This memo tracks a search over 12 crystals of three elements. Target minimum direct gap: 0.99 eV, within 0.10 eV. Runs use revPBE+D3(BJ) in GPAW, one crystal at a time.

From earlier calculations, the formation energy of every candidate is known. It is listed below.

| candidate | structure | formation energy (eV/atom) |
|---|---|---|
| Al4SeS3 | P3m1 | -0.8374 |
| Ga2TeSe | R3m | -0.4016 |
| MgCdSe2 | I-42d | -0.8544 |
| Al2SeS | P-6m2 | -0.7550 |
| Ga4SeS3 | P3m1 | -0.7045 |
| Ga2SeS | P-6m2 | -0.6517 |
| Al3InN4 | P3m1 | -0.9316 |
| Cs2IF | R-3m | -2.2019 |
| Cs2ClF | R-3m | -2.3891 |
| MgCdTe2 | I-42d | -0.5196 |
| In2SeS | P-6m2 | -0.5489 |
| Ga2AsP | Pmn2_1 | -0.3005 |

Guide for the choice: among crystals of three elements, a higher formation energy has mostly come with a smaller minimum direct gap in earlier results. We start with Ga4SeS3. Result: 1.39 eV. Too high. We choose MgCdTe2, with a higher formation energy of -0.5196 eV/atom. It gives 1.83 eV. MgCdTe2 breaks the rule of thumb. Its result is further from the target, so the formation energy alone is not enough. The search continues. Since the value is too high, Ga2AsP is tried next for its higher formation energy of -0.3005 eV/atom. It gives 1.01 eV. That matches the target of 0.99 eV. This is the crystal sought.